This search addresses the pressure at which K2CuAs (Cmcm) attains a density of 3.3 g/cm³ (tolerance 0.1 g/cm³), using SIESTA at the optB88-vdW level. Only the settings 0, 1.5, 3 and 4.5 GPa were accessible to the calculations.

The first run, at 1.5 GPa, gives 3.5 g/cm³. The current value was too high. Given that pressure raises the density, a run at 0 GPa was carried out, and 3.3 g/cm³ was found. The target of 3.3 g/cm³ is thus met within the tolerance, and no further runs were required.